# Searching crystals that contain aluminium for a target band gap

Among 10 crystals that contain aluminium, we look for a crystal whose band gap equals 5.06 eV within 0.08 eV. Each candidate is calculated in turn with r2SCAN in the unnamed plane-wave code.

Earlier calculations provide the mean nearest-neighbour distance for every candidate, as the following table shows.

```json
[
  {"candidate": "Sc2AlGa3", "structure": "R-3m", "mean nearest-neighbour distance (Å)": 2.7663},
  {"candidate": "Al5GaAs3P2N", "structure": "Cm", "mean nearest-neighbour distance (Å)": 2.2346},
  {"candidate": "AlFeO3", "structure": "R32", "mean nearest-neighbour distance (Å)": 1.8953},
  {"candidate": "AlGa3Sb4", "structure": "Amm2", "mean nearest-neighbour distance (Å)": 2.6576},
  {"candidate": "AlCu3", "structure": "Cu3Au type", "mean nearest-neighbour distance (Å)": 2.5751},
  {"candidate": "Al2CoNi", "structure": "Heusler", "mean nearest-neighbour distance (Å)": 2.4769},
  {"candidate": "AlCu", "structure": "CsCl type", "mean nearest-neighbour distance (Å)": 2.5602},
  {"candidate": "BaScAlB2O7", "structure": "R3", "mean nearest-neighbour distance (Å)": 1.5794},
  {"candidate": "Y3Sc2AlN6", "structure": "C2/m", "mean nearest-neighbour distance (Å)": 2.2315},
  {"candidate": "Al3CoNiRu", "structure": "P3m1", "mean nearest-neighbour distance (Å)": 2.4732}
]
```

In earlier results for crystals that contain aluminium, the band gap is mostly smaller where the mean nearest-neighbour distance is larger. This guides which candidate we examine next. For AlGa3Sb4, the first candidate, we obtain a band gap of 0.56 eV. Being below the target, this points to a crystal with a smaller mean nearest-neighbour distance, and BaScAlB2O7, at 1.5794 Å, yields 5.02 eV. With this result, the search finds the crystal that matches the target of 5.06 eV.